Calculations with PBE in VASP 6.6.1 serve to find the biaxial strain in the (001) plane that brings the volume per atom of Hf3CoRu2As3 (Amm2) to 16.005 Å³, to within 0.020 Å³. Calculations are available only at -0.75, 0, +0.75 and +1.5 %, so the answer must be chosen from these settings.

The first run, at -0.75 %, gives 15.762 Å³.

The value so far is too low. Since stretching a crystal usually gives it more volume, the next run uses +0.75 %, which gives 16.016 Å³.

This agrees with the target of 16.005 Å³ within the tolerance, so the search ends after two runs.

Interpolation between the runs puts the exact value of 16.005 Å³ at about +0.685 %.